### Transverse strain of PbSO3 (P2_1/m) against strain along [001] under uniaxial stress, aiming for a target value

For PbSO3 (P2_1/m), at which strain along [001] under uniaxial stress does the transverse strain come to -0.25 % within 0.05 %? This is settled by PBEsol calculations in Quantum ESPRESSO 7.5. Worth bearing in mind that runs are limited to -2, -1, +1 and +2 %.

First run at -1 %: 0.24 %.

+2 % was chosen next because a crystal that is stretched in one direction usually shrinks across it and the last value was too high. It comes out at -0.44 %.

Drawing a straight line through the last two points puts the target near +1.2 %. We run the nearest available setting, +1 %, and get -0.22 %.

Inside the tolerance, so no further runs are needed. Three runs in all.